# Screening crystals of space group I4_1md for a target band gap

Here we look for a crystal among 10 crystals of space group I4_1md with a band gap of 0.526 eV, within 0.080 eV, calculating the band gap with r2SCAN in GPAW candidate by candidate.

For each candidate, the mean nearest-neighbour distance is known from earlier calculations:

| candidate | mean nearest-neighbour distance (Å) |
|---|---|
| TaRhO4 | 1.970 |
| NbN | 2.216 |
| LaAlGe | 2.742 |
| TaAlO4 | 1.908 |
| TiSiO4 | 1.792 |
| TaP | 2.528 |
| NbRhO4 | 1.960 |
| NbAs | 2.623 |
| TaN | 2.215 |
| IrWO4 | 1.953 |

For crystals of space group I4_1md, earlier results point to a simple pattern: the mean nearest-neighbour distance and the band gap tend to move in opposite directions. A larger mean nearest-neighbour distance mostly means a smaller band gap, and the choice follows from that.

The search starts with TiSiO4, which gives 2.080 eV. That is above the target. Next comes NbN, with a larger mean nearest-neighbour distance of 2.216 Å, and it gives 0.513 eV. The result falls within the tolerance, so this crystal is the answer and no more candidates need checking.